Among 10 gallium-doped crystals that contain oxygen, we look for one with a change in volume per atom of 0.609 %, within 0.100 %. The change in volume per atom is calculated with SevenNet-0+D3(BJ) using SevenNet, for one candidate after another. The table below lists the distance to the site's neighbours of each candidate, taken from earlier calculations.

```
candidate   crystal structure                                                               defect  mean distance to neighbours (Å)
CdSbO3                     R3                                           Ga-doped, cell of 40 atoms                           2.0899
SnO2                     Cmmm  Ga-doped, −2.4% biaxial strain in the (110) plane, cell of 24 atoms                           1.9974
MgZn5O6                  P3m1                                           Ga-doped, cell of 36 atoms                           1.8981
MgZnSiO4           I2_12_12_1                                           Ga-doped, cell of 28 atoms                           1.9198
LaSc2AlO6                  R3                                           Ga-doped, cell of 40 atoms                           2.0532
NaYC2O6                    C2                                           Ga-doped, cell of 30 atoms                           1.7765
HfGeSn2O8                Cmm2                                           Ga-doped, cell of 24 atoms                           2.0182
MgZnSi2O6                  R3                                           Ga-doped, cell of 40 atoms                           1.9248
MgZn2Cd2O5                R3m                                           Ga-doped, cell of 30 atoms                           1.8842
ScNbSi2O8               I-4m2                                           Ga-doped, cell of 36 atoms                           1.8077
```

For gallium-doped crystals that contain oxygen, a larger distance to the site's neighbours has mostly gone together with a smaller change in volume per atom in earlier results. We use this to decide which candidate to try.

Our first choice is Ga-doped SnO2, and its change in volume per atom turns out to be −0.342 %.

Below the target: a smaller distance to the site's neighbours is needed, and Ga-doped MgZnSi2O6, at 1.9248 Å, gives −0.105 %.

As the value falls short of the target, a crystal with a smaller distance to the site's neighbours is chosen next. This is Ga-doped MgZn5O6, at 1.8981 Å, and the result is 0.629 %.

This crystal therefore meets the target, and the search stops after three runs.